Question: at what share of Si replaced by Ge is the Young's modulus of Si3Sn (Fmm2) equal to 53.24 GPa, within 1.00 GPa? Method: PET-OMAD-S calculations with UPET. Only the settings 0, 33.3, 66.7 and 100 % are available for runs.

At 33.3 %, the first result is 72.81 GPa. The result lies above the target. A second run at 0 % shows which way to go: it gives 77.41 GPa. That step went the wrong way, so we try 66.7 %, on the other side. It gives 64.24 GPa. The result moved toward the target but did not reach it. Going further, to 100 %, gives 53.66 GPa. This meets the target within the tolerance, and the search ends.